Strain along [0001] under uniaxial stress as a control on the band gap of MoSe2 (P6_3/mmc)

Using LDA in FLEUR, we look for the strain along [0001] under uniaxial stress that brings the band gap of MoSe2 (P6_3/mmc) to 0.75 eV, within 0.01 eV. Before these calculations, we relax the crystal structures with r2SCAN+D3(BJ). We restrict the search to -3, -2, -1 and 0 %, since these are the only settings at which a run is possible.

We begin at 0 %, which gives 0.80 eV. Our first choice is the setting at one end of the range, and the result is too high. Only one side is left to search. We continue with -2 %, which gives 0.70 eV. The last two runs, joined by a straight line, put the target at about -1.0 %. We take -1 % as the nearest setting and find 0.75 eV. That value lies close enough to the target, 0.75 eV, and we stop after three runs.

The table below lists every run described above, in the order in which we made them.

| strain (%) | band gap (eV) |
|---|---|
| 0 | 0.80 |
| -2 | 0.70 |
| -1 | 0.75 |